## The biaxial strain in the (0001) plane at which WMo3SeS7 (P3m1) attains a chosen band gap

We next determine the biaxial strain in the (0001) plane that gives WMo3SeS7 (P3m1) a band gap of 0.397 eV, within 0.020 eV, through a series of PBE+D3(BJ) calculations in the unnamed code. Runs are available at -1, 0, +1 and +2 % and at no other settings.

The first run, at 0 %, gives 0.550 eV. This is too high, and a single run does not tell us which way to go, so we made a second run at +2 %. It gives 0.214 eV. The linear estimate based on the last two runs is about +0.9 %. Running at +1 %, the nearest setting on offer, gives 0.401 eV. This is close enough to 0.397 eV to satisfy the tolerance, and the search stops at this point.